Here the candidates are 10 crystals of space group Amm2, and the target is a Debye temperature of 294 K within 10 K. We compute it with PET-MAD-S 1.6 in UPET for one crystal at a time. From earlier calculations we have the following values of mean nearest-neighbour distance for the candidates.

```
candidate    mean nearest-neighbour distance (Å)
AlGa3Sb2As2                                2.529
Ge4SnPb3                                   2.713
ZrTi2TaSi8                                 2.506
WMoS3O                                     2.204
Mg3CdSeS3                                  2.485
SrCa3Zn2P4                                 2.471
TaWMoN3                                    2.177
TiVSi4                                     2.456
Hf3Nb5C8                                   2.245
Al4SbAs3                                   2.491
```

For crystals of space group Amm2, earlier results suggest a simple rule: a larger mean nearest-neighbour distance usually means a lower Debye temperature. We let this rule steer the search.

1. The first candidate is TaWMoN3, and its Debye temperature comes out as 488 K.
2. That is too high, so the next candidate has a larger mean nearest-neighbour distance: TiVSi4, with 2.456 Å. It gives 659 K.
3. The result for TiVSi4 moved away from the target, against the rule of thumb. So the mean nearest-neighbour distance is not all that counts, and we continue the search. To bring the value down, we try Ge4SnPb3, with a mean nearest-neighbour distance of 2.713 Å, which is larger. It returns 176 K.
4. With the value too low, the next choice is AlGa3Sb2As2, which has a smaller mean nearest-neighbour distance of 2.529 Å and gives 292 K.

The search ends here, since this is the crystal we wanted.